## Share of Se replaced by S as a means of setting the maximum zone-centre vibration frequency of Sb2TeSe2 (R-3m)

For Sb2TeSe2 (R-3m), we seek the share of Se replaced by S that brings the maximum zone-centre vibration frequency to 193.0 cm⁻¹, allowing a deviation of 3.0 cm⁻¹. The values come from unnamed-code calculations with PBE+D3(BJ). Calculations are available at 0, 25, 50, 75 and 100 % and at no other settings.

We begin at 100 %, where the calculation yields 255.6 cm⁻¹.

The first run was placed at one end of the range of settings, and its result came out too high. Only settings on one side are left to try, so the search moves to 75 %, which gives 249.6 cm⁻¹.

The last step went in the right direction but not far enough, so the next run goes further, to 50 %. It gives 235.0 cm⁻¹.

Moving the same way as before, but further, the next run at 25 % gives 225.4 cm⁻¹.

That step was in the right direction, though too short. Going on to 0 % gives 191.3 cm⁻¹.

That is close enough to the target of 193.0 cm⁻¹, so no further run is needed.

Each of the runs discussed so far appears in the table that follows, arranged in order of execution.

```
share replaced (%)	max. vibration at Γ (cm⁻¹)
100	255.6
75	249.6
50	235.0
25	225.4
0	191.3
```